## Cd4PbSeS4 (I-4m2): choice of biaxial strain in the (100) plane for a target in-plane stress

The target is an in-plane stress of 0.90 GPa for Cd4PbSeS4 (I-4m2), with a tolerance of 0.20 GPa. The setting varied is biaxial strain in the (100) plane. Each run is a SevenNet-l3i5+D3(BJ) calculation in SevenNet 0.13.0. Only -3, -1.5, +1.5 and +3 % can be used as settings.

At +3 %, the first result is 1.99 GPa.
So far the result is too high. Since more stretching needs more tensile stress, the search moves to +1.5 %. The value there is 0.93 GPa.
The result meets the target within the tolerance. No further runs are needed.